Calculations with PET-OMAD-S in UPET are used to locate the share of Zr replaced by Hf at which the mean nearest-neighbour distance of ZrInC2 (P2/m) equals 2.3129 Å to within 0.0007 Å. Runs are available only at 0, 33.3, 66.7 and 100 %.

A first calculation at 33.3 % yields 2.3148 Å.

This is too high, and one run does not show which way to go, so a second run is made at 0 %. It gives 2.3218 Å.

The direction was wrong. A run at 66.7 %, on the opposite side, gives 2.3113 Å.

Neither 33.3 % nor 66.7 % gives a result within the tolerance, although the target of 2.3129 Å falls between them. These are neighbouring settings, so no other choice remains. The closest result is 2.3113 Å, for 66.7 %, and a straight line between the two points reaches the target at about 51 %.